Problem: at which share of V replaced by Ta does the linear thermal expansion coefficient at 300 K of V (bcc) reach 8.35 ×10⁻⁶/K, to within 0.06 ×10⁻⁶/K? We answer this with PET-OMAD-S calculations in UPET. Keep in mind that calculations are available only at 25, 50, 75 and 100 %, so the answer has to be one of these settings.

Starting at 25 %, we find 9.87 ×10⁻⁶/K. Result of the first run, at an extreme setting: too high. Settings on one side are therefore excluded, and 50 % is run next. It gives 8.55 ×10⁻⁶/K. Continuing in the same direction to 75 %, we find 8.39 ×10⁻⁶/K. The target is met within the tolerance, and the search is complete.